The target is a mean nearest-neighbour distance of 2.545 Å for ZrPtSn2Se4S4 (single layer), with a tolerance of 0.001 Å. The setting varied is strain along the line at right angles to a shortest lattice vector under uniaxial stress, and each point is calculated with PET-MAD-S 1.6 in UPET. No settings other than 0, +0.75, +1.5 and +3 % can be run.

Starting from 0 % gives 2.536 Å. The current value is too low. It is known that stretching a crystal usually moves its atoms apart. Accordingly, +1.5 % comes next and yields 2.540 Å. A straight line through the last two results puts the target near +3.37 %. We run the nearest available setting, +3 %, and get 2.545 Å. That matches the target of 2.545 Å within the tolerance, and the search stops here.